Identifying a crystal with a target volume per atom among crystals of space group P3m1

Which of 11 crystals of space group P3m1 has a volume per atom of 22.51 Å³, within 0.70 Å³? We calculated the volume per atom with PBEsol in GPAW, one candidate at a time. The mean atomic mass of each candidate is already known and is listed below.

```
candidate   mean atomic mass (u)
TiAlCo8Mo2                    62
Mg3Cu5SeS7                    43
Si5C3                         22
AgSbSe2                       97
Cd5PbS6                       80
TiSi3O8                       22
Sn2SbI                       122
Zr5Ge3PbC3                    76
Si3Ge5                        56
Zn4TeSe2S                     72
AlIn2P3                       58
```

The choice of candidates was guided by earlier results for crystals of space group P3m1, in which a higher mean atomic mass mostly goes with a larger volume per atom. The calculation for AgSbSe2, taken first, gives 28.85 Å³. The value lies above the target. The next candidate, Zn4TeSe2S, has a lower mean atomic mass of 72 u and gives 22.86 Å³. As this value matches the target within the tolerance, the search ends with this crystal, after two runs in total.